The shear modulus of crystals of space group P3m1 and the search for a given value

The question was which of 8 crystals of space group P3m1 has a shear modulus of 37.6 GPa, within 3.0 GPa. The shear modulus had to be calculated with SevenNet-l3i5 in SevenNet for one candidate at a time.

For each candidate, the volume per atom has been calculated previously and is given in the following table.

| candidate | volume per atom (Å³) |
|---|---|
| Mg2Hg2SeS3 | 26.0 |
| AlGaInN3 | 12.8 |
| CrW7N8 | 10.0 |
| Ti3V3Si2C4 | 11.3 |
| AlGaInAs3 | 25.7 |
| Zn6TeS5 | 21.7 |
| Si5Sn7 | 28.9 |
| Al2InSb3 | 32.3 |

Earlier results for crystals of space group P3m1 show that those with a larger volume per atom mostly have a lower shear modulus. I used this to guide the choice of candidates.

1. Starting with Mg2Hg2SeS3, I obtained a shear modulus of 15.8 GPa.
2. As the value was too low, I moved to Zn6TeS5, whose volume per atom of 21.7 Å³ is smaller. It gave 21.7 GPa.
3. A straight line through the last two results puts the target at a volume per atom of about 10.1 Å³. Of the candidates left, CrW7N8 comes nearest, at 10.0 Å³, and it gave 125.3 GPa.
4. As the value was too high, I moved to AlGaInN3, whose volume per atom of 12.8 Å³ is larger. It gave 74.2 GPa.

I regret that the search ended without finding a crystal that meets the requirement. By the rule that guided it and by the results obtained, the volume per atom of the wanted crystal should fall between 12.8 Å³ and 21.7 Å³. No untried candidate lies in that interval. Of all the crystals computed, Zn6TeS5 came closest, with 21.7 GPa.